**Finding a wanted density of states near the Fermi level among crystals of space group Fm-3m that contain nickel**

I used PBEsol in VASP to find which of 8 crystals of space group Fm-3m that contain nickel reaches a density of states near the Fermi level of 1.16 states/eV per atom. The tolerance was 0.04 states/eV per atom, and each run covered one candidate. From earlier calculations we have the volume per atom for each candidate:

| candidate | volume per atom (Å³) |
|---|---|
| CaLaNi2S6 | 17.9 |
| SrLaNi2S6 | 18.2 |
| CoNi6Pt | 11.1 |
| NiCu7 | 11.2 |
| CrNi3 | 10.7 |
| BaLaNi2S6 | 18.5 |
| CoNi7 | 10.4 |
| FeNi7 | 10.5 |

Earlier results tell us something about crystals of space group Fm-3m that contain nickel. When the volume per atom is larger, the density of states near the Fermi level is mostly lower. I relied on that.

SrLaNi2S6 came first. Its density of states near the Fermi level is 0.66 states/eV per atom. The value is too low. Next came NiCu7, with a smaller volume per atom of 11.2 Å³. That gives 0.32 states/eV per atom. With NiCu7, the rule of thumb failed. Other factors besides volume per atom matter here. Since the result falls short of the target, the next candidate should have a smaller volume per atom. This is CoNi7 (10.4 Å³), which gives 1.56 states/eV per atom. A straight line through the last two points suggests a volume per atom of about 10.7 Å³. So I took CrNi3, at 10.7 Å³, the closest remaining match. That gives 1.14 states/eV per atom. So this is the crystal that meets 1.16 states/eV per atom.